A search was made for the biaxial strain in its plane that brought the electron affinity of BiSbTe3 (single layer) to 4.044 eV, within 0.050 eV, using calculations with PBE+D3(BJ) in GPAW 26.7.0. Before these calculations, the structures were relaxed with PBEsol. No settings other than -3, -1.5, 0, +1.5 and +3 % could be used for the runs.

At 0 %, the initial calculation yielded 4.293 eV. This was higher than the target. A single result did not show in which direction to move, so the calculation was repeated at -3 %, which gave 3.804 eV. Drawing a straight line through the two most recent results gave an estimate of about -1.5 %. At -1.5 %, the nearest setting available, the value was 4.049 eV. The value was within the tolerance, so the search concluded after three runs.

Every run mentioned above appears in the following table, arranged in the order of execution.

<table>
<tr><th>strain (%)</th><th>electron affinity (eV)</th></tr>
<tr><td>0</td><td>4.293</td></tr>
<tr><td>-3</td><td>3.804</td></tr>
<tr><td>-1.5</td><td>4.049</td></tr>
</table>